Picking a crystal from crystals of space group I-4m2 that contain nitrogen by its formation energy

Which of 12 crystals of space group I-4m2 that contain nitrogen has a formation energy of -1.237 eV/atom, within 0.050 eV/atom? To find out, the formation energy is calculated with PBEsol in VASP, one candidate at a time. What earlier calculations tell us about the volume per atom of the candidates is summarised in this table.

| candidate | volume per atom (Å³) |
|---|---|
| Sc5Sb2N7 | 15.271 |
| Hf2Ti2CN | 14.215 |
| YGa2InN4 | 11.656 |
| ZrSeSN2 | 15.649 |
| Al2Ga5InN8 | 11.618 |
| SnBN2Cl | 13.379 |
| Al2In2BN5 | 11.223 |
| Sc3Ti2N3O4 | 11.172 |
| Ga4InN5 | 12.117 |
| Al2GaN3 | 10.771 |
| AlGa2As2N | 18.405 |
| ZrHfCN | 12.029 |

In earlier calculations on crystals of space group I-4m2 that contain nitrogen, a larger volume per atom has mostly been accompanied by a higher formation energy, which gives the search a sensible direction.

1. The first candidate is Al2Ga5InN8, and its formation energy comes out at -0.731 eV/atom.
2. The value lies above the target. A smaller volume per atom is needed, and Al2GaN3, with 10.771 Å³, gives -1.204 eV/atom.

That falls inside the tolerance, so this is the crystal the search set out to find.